**Which of the crystals of four elements reaches a given minimum direct gap**

Among 10 crystals of four elements, the search looks for one with a minimum direct gap of 0.57 eV (within 0.09 eV). Each candidate is calculated separately with PBEsol in VASP 6.6.1. For each candidate, the volume per atom is already known from previous calculations. These values are listed below.

| candidate | structure | volume per atom (Å³) |
|---|---|---|
| Zr2HfSnO8 | P-4m2 | 11.161 |
| Al2Ga3InP6 | Cm | 21.032 |
| ZrHfTi2O8 | Imm2 | 11.437 |
| MgZnAl4Te8 | F-43m | 27.802 |
| ScAl4Ga3N8 | Cm | 11.250 |
| ScTlAg2S4 | I-4 | 24.030 |
| K2Li2AsBr | R3m | 32.605 |
| Ca4SbPO | I4mm | 23.326 |
| Ti2Pt2SiGe | R3m | 16.931 |
| BaGaSnH | P3m1 | 23.123 |

Within crystals of four elements, previous results show an opposite trend between the two properties: as the volume per atom increases, the minimum direct gap mostly decreases. The next candidate is chosen with this in mind.

ZrHfTi2O8 is calculated first, with a result of 2.53 eV.

The last result is too high, so a crystal with a larger volume per atom is next: MgZnAl4Te8, whose volume per atom is 27.802 Å³. It gives 0.82 eV.

Drawing a straight line through the last two points gives a volume per atom of roughly 30.195 Å³ for the target, and the nearest remaining candidate, K2Li2AsBr (32.605 Å³), yields 0.33 eV.

The closest result in this search was 0.33 eV, for K2Li2AsBr. According to the results and the rule used to choose candidates, the wanted crystal would need a volume per atom between 27.802 Å³ and 32.605 Å³. Among the candidates not yet tried, none lies in that range, so the search closes without a match.